The task: find the pressure at which the minimum direct gap of BP (zinc blende) comes to 3.81 eV, within 0.02 eV. The runs use r2SCAN in the unnamed plane-wave code. Only a limited set of settings is available. It consists of -2, -1, 0, 1.8, 4.2, 9, 18, 30, 45 and 60 GPa.

The search begins at 0 GPa, with a result of 3.60 eV. The result is too low. One run says nothing about direction. So -1 GPa is tried. The result is 3.59 eV. Draw a straight line through the last two results. It hits the target at about 21.0 GPa. We run the nearest setting, 18 GPa, and get 3.75 eV. Next comes a linear estimate. The last two runs point to about 25.1 GPa. At 30 GPa, the closest setting, the result is 3.85 eV. Between 18 GPa and 30 GPa lies the target, 3.81 eV. These two settings are neighbours. Yet neither result is within the tolerance. The nearer one is 30 GPa, giving 3.85 eV. Drawing a straight line between them, the target is reached at about 25.2 GPa.